Here's a search for the strain along [001] under uniaxial stress at which Si2Sn (C2/m) has a mean nearest-neighbour distance of 2.4685 Å (tolerance 0.0009 Å). All runs are PBE, done in SIESTA 5.4.2. We can only run at -1, 0, +1 and +2 %, which means the closest match among those is the best we can report.

First run: +1 %, giving 2.4800 Å. The current value is too high, and stretching a crystal usually moves its atoms apart. That makes -1 % the sensible next step. It gave 2.4686 Å. Good enough, as it's inside the tolerance, and the search ends there.